Among 12 crystals that contain hafnium, we look for one with an elastic constant C44 of 58 GPa, within 3 GPa. The elastic constant C44 is calculated with SevenNet-0+D3(BJ) in SevenNet for one candidate after another. For each candidate, the table lists the mean nearest-neighbour distance from earlier calculations.

```
candidate	structure	mean nearest-neighbour distance (Å)
HfPdGe	half-Heusler	2.627
HfSi5N8	F-43m	1.861
ZrHfGe2O8	I-4	1.848
ZrHf3Se8	P-42m	2.689
NaHf2BiO6	P4/mmm	2.198
Hf3Se2S4	P-3m1	2.565
MgHf2ZnO6	R3	2.036
Zr3HfS8	I-42m	2.578
HfZn2O4	spinel	2.015
ZrHfSiGeO8	I-4	1.793
ZrHfSe4	I-4m2	2.647
HfSi6C7	R3m	1.892
```

For crystals that contain hafnium, earlier results suggest that mean nearest-neighbour distance and elastic constant C44 mostly move in opposite directions. A candidate with a larger mean nearest-neighbour distance is therefore likely to have a lower elastic constant C44, and we choose accordingly.

The search opens with Hf3Se2S4. Its elastic constant C44 is 14 GPa. We fall short of the target, so the next candidate is NaHf2BiO6, with a smaller mean nearest-neighbour distance of 2.198 Å. Its result is 51 GPa. A linear estimate from the last two results points to a mean nearest-neighbour distance of about 2.129 Å. Of those left, MgHf2ZnO6 is nearest at 2.036 Å. It gives 54 GPa. By a straight-line estimate, we want a mean nearest-neighbour distance of about 1.820 Å. The remaining candidate closest to this is ZrHfSiGeO8, at 1.793 Å, and it gives 79 GPa. The last two results, joined by a straight line, reach the target at a mean nearest-neighbour distance of roughly 1.997 Å. HfZn2O4, with 2.015 Å, is the nearest candidate left, and its result is 60 GPa. This crystal meets the requirement, which completes the search.